Finding the share of Ge replaced by C that gives Si7Ge3 (Imm2) a chosen lattice parameter a

At which share of Ge replaced by C does the lattice parameter a of Si7Ge3 (Imm2) reach 3.51 Å, within 0.03 Å? Calculations with PBE in the unnamed code answer this. We are restricted to the settings 0, 33.3, 66.7 and 100 %, since these are the only ones for which calculations can be run.

At 0 %, the starting point, the result is 3.92 Å. A value that is too high at the very edge of the range leaves only one side to search. Of the settings on that side, 66.7 % comes next. It gives 3.53 Å. That is within the tolerance, and the search stops here.